The task is to find, among 13 films that contain germanium, a crystal whose minimum direct gap is 2.9 eV. A deviation of 0.1 eV is allowed. The calculations use r2SCAN in VASP, one crystal after another.

The table lists the mean nearest-neighbour distance for each candidate. These values come from earlier calculations.

| candidate | crystal structure | film | mean nearest-neighbour distance (Å) |
|---|---|---|---|
| ZnGeN2(11-20) | R3m | 6.4 Å | 1.84 |
| NaAlGe(100) | P4/nmm | 8.3 Å | 2.72 |
| Si2Ge2SnC(11-20) | P3m1 | 3.8 Å | 2.11 |
| Si2GeSnC2(010) | Cm | 3.4 Å | 1.92 |
| Ge2SnTe2Se(11-20) | P3m1 | 8.4 Å | 2.72 |
| MgGeN2(11-20) | R3m | 6.4 Å | 1.84 |
| Ge2TeSe(010) | Cm | 8.1 Å | 2.59 |
| TiGeO4(001) | P2_1/c | 4.9 Å | 1.81 |
| GeSn2N4(010) | P2_1/m | 8.3 Å | 1.90 |
| AlGeP(11-20) | P3m1 | 7.8 Å | 2.35 |
| GeSnTe2(010) | Cm | 12.9 Å | 2.83 |
| SiGeO4(100) | Cmmm | 12.1 Å | 1.77 |
| Ge5C(11-20) | P3m1 | 3.8 Å | 2.15 |

Among films that contain germanium, a larger mean nearest-neighbour distance mostly goes with a smaller minimum direct gap. This is known from earlier results, and it guides our choice. The first candidate is Ge2TeSe(010). Its minimum direct gap comes out as 1.2 eV. This is too low. So we pick a crystal with a smaller mean nearest-neighbour distance: GeSn2N4(010), with 1.90 Å. It gives 0.4 eV. The value for GeSn2N4(010) went away from the target. The mean nearest-neighbour distance is clearly not the only factor. The search continues. We are too low. A crystal with a smaller mean nearest-neighbour distance should help. SiGeO4(100) has 1.77 Å and gives 3.6 eV. By a linear estimate, the target needs a mean nearest-neighbour distance of about 1.80 Å. The nearest crystal left is TiGeO4(001), with 1.81 Å. Its value is 2.9 eV. So this is the crystal we wanted. The search took four runs.